This memo tracks a search on PbSe (rock salt). The uniaxial strain along x is varied until the band gap is 0.48 eV within 0.01 eV. All runs use r2SCAN in the unnamed plane-wave code. The run grid is fixed at -3.85, -1.19, 0, +1 and +1.42 %. Points between these settings cannot be run.

Start at 0 %. Result: 0.66 eV. That is too high. One run does not show which way to go, so a second run is made at -1.19 %. It gives 0.62 eV. The last two points, joined by a straight line, hit the target near -5.35 %. Next run: -3.85 %. Result: 0.48 eV. That meets the target of 0.48 eV within the tolerance. No further runs are needed.